Which strain along the line at right angles to a shortest lattice vector under uniaxial stress gives the wanted effective electron mass for W2Mo2Se3S5 (single layer)

The effective electron mass of W2Mo2Se3S5 (single layer) should come to 0.388 mₑ, within 0.003 mₑ. I searched for the strain along the line at right angles to a shortest lattice vector under uniaxial stress that does this, using PBEsol in VASP. The calculations can only be done at 0, +1.2, +2.4 and +3.6 %, so those are the values to pick from.

The starting point was 0 %, which gave 0.472 mₑ. My first run was at an end of the range. The value came out too high. That leaves settings on one side only, so I moved to +2.4 %. It gives 0.398 mₑ. Still short of the target, though the direction was right. I tried +3.6 % next. The result was 0.382 mₑ. +2.4 % and +3.6 % are neighbours among the settings. The target of 0.388 mₑ lies between their results, but neither is within the tolerance. The closest is +3.6 %, with 0.382 mₑ. A straight line between the two reaches the target at about +3.1 %.